The aim is to find the biaxial strain in the (001) plane at which BaTiO3 (Amm2) has a mean nearest-neighbour distance of 2.0703 Å, to within 0.0003 Å. The runs use PBE in GPAW 26.7.0. Only the settings -3, -2, -1 and 0 % are available, so the search is limited to these values.

We start at 0 % and get 2.0710 Å. So far the result is too high. We know that stretching a crystal usually moves its atoms apart, so the next run uses -1 %. It gives 2.0697 Å. No setting meets the tolerance. The target 2.0703 Å falls between -1 % and 0 %, two neighbouring settings, and the closer of the two is -1 % at 2.0697 Å. Interpolating linearly between them gives about -0.5 %.